Here I looked for the pressure that gives CdPbS2 (Cm) a lattice parameter a of 11.663 Å, allowing a deviation of 0.010 Å. All runs used rev-vdW-DF2 in VASP. Since the calculations can only be done at 0, 0.5, 1 and 1.5 GPa, the question really comes down to which of these settings gets closest.

A first run at 0 GPa gives 11.762 Å. The current result is too high, and pressure usually shortens the lattice parameters. Putting those two together, the next setting to try was 0.5 GPa. It gave 11.664 Å. That is within the tolerance, so the search stops here.